We search 13 crystals that contain germanium for one whose minimum direct gap equals 3.139 eV within 0.100 eV. Each candidate requires a calculation with rSCAN, carried out in VASP. The geometries entering these calculations come from an earlier relaxation with PBE.

The table below lists the candidates together with their mean atomic mass, which is already known.

```
candidate	structure	mean atomic mass (u)
Ge2N2O	Cmc2_1	37.9
GeSnO3	Amm2	47.9
MgGe2PbN4	Cm	54.1
Mg2GeSe3	P-3m1	59.7
SiGe3	P3m1	61.5
Si4Ge	R-3m	37.0
In2Ge2O7	C2/m	44.3
Si5Ge2	Imma	40.8
Sc2Ge2Te5	Cm	97.0
Si5GeN8	R-3m	23.2
SiGeO4	P6_3	27.5
ZrHfTiGeO8	I-4	43.2
Ge2Bi2Te5	Cm	133.5
```

Among crystals that contain germanium, a higher mean atomic mass has mostly been found together with a smaller minimum direct gap in earlier results. The search makes use of this.

For In2Ge2O7, taken first, the result is 2.336 eV. The value is below the target, which points to a lower mean atomic mass. Accordingly, SiGeO4 (mean atomic mass 27.5 u) is calculated and gives 4.959 eV. A linear estimate from the last two results suggests a mean atomic mass of about 39.2 u. The closest remaining candidate is Ge2N2O, at 37.9 u, which yields 3.119 eV. This agrees with the target of 3.139 eV within the tolerance, which identifies the crystal sought after three runs.